We seek the biaxial strain in the (0001) plane at which the volume per atom of SiC (P6_3mc) reaches 11.156 Å³ within 0.040 Å³, using calculations with MACE-MPA-0 in MACE 0.3.16. Computations were restricted to 0, +1.5, +3 and +4.5 %.

At 0 %, the first run yields 10.581 Å³.

The current value is too low, and stretching a crystal usually gives it more volume. Accordingly, +1.5 % is tried next and yields 10.866 Å³.

A linear estimate from the last two runs puts the target at about +3.0 %. The nearest setting available is +3 %, which gives 11.156 Å³.

This lies within tolerance, so the search stops after three runs.